Tuning the mean nearest-neighbour distance of Si3As4 (P-43m) through the strain along [111] under uniaxial stress

It is to be determined at which strain along [111] under uniaxial stress a mean nearest-neighbour distance of 2.375 Å ± 0.002 Å is obtained for Si3As4 (P-43m). PET-MAD-S 1.6 calculations are run in UPET 0.3.1 for this. Runs may be carried out at -4.5, -3, -1.5 and 0 %, and at no other settings.

The search is started at 0 %, where 2.404 Å results. It is known that stretching a crystal usually moves its atoms apart. With the current value too high, the search was therefore moved to -1.5 %, which gave 2.388 Å. The linear estimate from the last two runs is about -2.7 %. At -3 %, the closest setting available, 2.374 Å is obtained. With this, the target of 2.375 Å is met within the tolerance, and the search is ended.